### Finding the strain along [110] under uniaxial stress that gives K2MnF4 (I4/mmm) a chosen transverse strain

The question is which strain along [110] under uniaxial stress gives K2MnF4 (I4/mmm) a transverse strain of -0.22 %, with a tolerance of 0.05 %. Runs with PBEsol in GPAW settle it. We can run the calculation only at -1.5, -0.75, +0.75 and +1.5 %.

We start the search at +1.5 %, which gives -0.51 %. The value so far is too low. Since a crystal that is stretched in one direction usually shrinks across it, the next run moves to +0.75 %, which gives -0.25 %. The result is close enough to the target of -0.22 %, so no further run is needed.